Finding the share of Si replaced by C that gives Si3GeSn2N8 (Pm) a chosen band gap

The question: at which share of Si replaced by C does the band gap of Si3GeSn2N8 (Pm) reach 1.043 eV, within 0.040 eV? Calculations with PBE+D3 in GPAW answer it. The crystal structures were relaxed beforehand with PBE. Runs are available only at 0, 33.3, 66.7 and 100 %.

The starting point is 0 %. There the value is 1.807 eV. The first run used an extreme setting. Its value is too high. Only settings on one side remain. The next run uses 66.7 %. It gives 0.948 eV. One result at 0 % and one at 66.7 % enclose the target. The next setting, 33.3 %, lies in between. It yields 1.048 eV. The result is close enough to 1.043 eV. The search is complete after three runs. Exactly 1.043 eV would correspond to about 35.0 %, interpolated between the runs.